### Crystals of three elements: screening by band gap

Among 9 crystals of three elements, one with a band gap of 0.4 eV within 0.1 eV is sought. PBE calculations in Quantum ESPRESSO treat one candidate at a time. Before these calculations, all structures had been relaxed with PBEsol. Known values of mean atomic mass for all candidates:

| candidate | mean atomic mass (u) |
|---|---|
| Mn6NiIr (P4/mmm) | 72.6 |
| Al6Cu2Ru (I4/mmm) | 43.3 |
| SnNF (half-Heusler) | 50.6 |
| AlAuO2 (R-3m) | 64.0 |
| Na2TiCl6 (Fm-3m) | 34.1 |
| Al5As2P3 (I-4m2) | 37.8 |
| ZnHgS2 (P3m1) | 82.5 |
| Co2RuSi6 (Immm) | 43.0 |
| Ti3SnO8 (P3m1) | 32.5 |

The candidates are crystals of three elements. Earlier results for crystals of three elements indicate that a higher mean atomic mass mostly comes with a smaller band gap, and this guides which candidate is tried. First candidate: Mn6NiIr, giving 0.0 eV. The next candidate, AlAuO2, has a lower mean atomic mass of 64.0 u and gives 0.0 eV. Below target, so a lower mean atomic mass is needed. SnNF, at 50.6 u, gives 0.4 eV. With this result the crystal meets the target of 0.4 eV, after three runs in all.